Biaxial strain in the (11-20) plane needed for a chosen mean nearest-neighbour distance in NaNbO3 (R3m)

At which biaxial strain in the (11-20) plane does the mean nearest-neighbour distance of NaNbO3 (R3m) reach 2.010 Å, within 0.001 Å? Calculations with PBE in Quantum ESPRESSO are used to find out. For this, the options are 0, +1.2, +2.4 and +3.6 %, with nothing outside that list.

The search opens with a run at 0 %. The result is 2.025 Å. Run one used an extreme setting, and its value was too high. That leaves settings on one side only, and +1.2 % comes next, giving 2.016 Å. A straight line through the last two runs reaches the target at about +2.0 %. The nearest available setting is +2.4 %, which gives 2.009 Å. That is within tolerance of the target, so the search stops here after three runs.

All of the runs above appear in the following table, in order of execution.

\begin{tabular}{lr}
\hline
strain (\%) & mean nearest-neighbour distance (Å) \\
\hline
0 & 2.025 \\
1.2 & 2.016 \\
2.4 & 2.009 \\
\hline
\end{tabular}